Locating the thickness of a film with (100) faces that sets the ionisation energy of SiO2 (rutile)

The question was at which thickness of a film with (100) faces the ionisation energy of SiO2 (rutile) comes to 8.65 eV, within 0.02 eV. We answered it with PBEsol calculations in Quantum ESPRESSO 7.5. The accessible settings are restricted to 4.2, 6.3, 8.4 and 10.5 Å.

The initial run at 10.5 Å resulted in 8.59 eV. Starting at the limit of the range, the first run gave too low a value. The remaining settings all lie on one side of it. Of these, 8.4 Å comes next. Its run gives 8.65 eV. This lies within the tolerance of the target value. No further runs are needed.